Maximum atomic spin moment of NbFePb2O6 (P4/mmm) as a function of biaxial strain in the (001) plane

For NbFePb2O6 (P4/mmm), the biaxial strain in the (001) plane is to be found at which the maximum atomic spin moment equals 4.138 μB to within 0.006 μB. The question is answered by calculations with SCAN, using VASP. Prior to these calculations, all structures were relaxed with r2SCAN. No settings other than -1.6, -0.8, 0, +0.8 and +1.6 % were considered in the calculations.

A first run is made at -0.8 %. It gives 4.038 μB. The result lies below the target. To find the direction, a second run is performed at 0 %, which yields 4.083 μB. The target is estimated at about +0.98 % by a straight line through the two latest runs. The nearest setting that can be used is +0.8 %, and it gives 4.105 μB. A linear estimate through the last two results gives about +2.00 %. The closest available setting, +1.6 %, is used next and yields 4.135 μB. The target 4.138 μB is thereby reached within the tolerance, and no further runs were made.